Target: volume per atom of CdPbTeSe (R3m) equal to 28.80 Å³, tolerance 0.03 Å³. Variable: strain along [11-20] under uniaxial stress. Method: r2SCAN. Program: VASP. Runs are available only at the following settings: -3, -1.5, 0, +1.5 and +3 %.

The first run is made at 0 % and gives 28.67 Å³.

Because stretching a crystal usually gives it more volume, and the value obtained so far is too low, the search moves to +1.5 %. This run gives 28.81 Å³.

The tolerance is met. No further runs are made.